Using PBE in VASP 6.6.1, we looked for the biaxial strain in the (100) plane at which the in-plane stress of Si3Ge3N8 (Pm) comes to -3.0 GPa, allowing a deviation of 0.6 GPa. The available runs are restricted to -1.5, -0.75, +0.75 and +1.5 %, and intermediate settings were not computed.

Starting at -1.5 %, we obtain -5.8 GPa. It is known that more stretching needs more tensile stress. As the value so far is too low, the search turned to -0.75 %, where the result was -2.8 GPa. This lies within the tolerance around the target of -3.0 GPa, so the search ends after two runs. An interpolation between the runs puts the point of exactly -3.0 GPa near -0.800 %.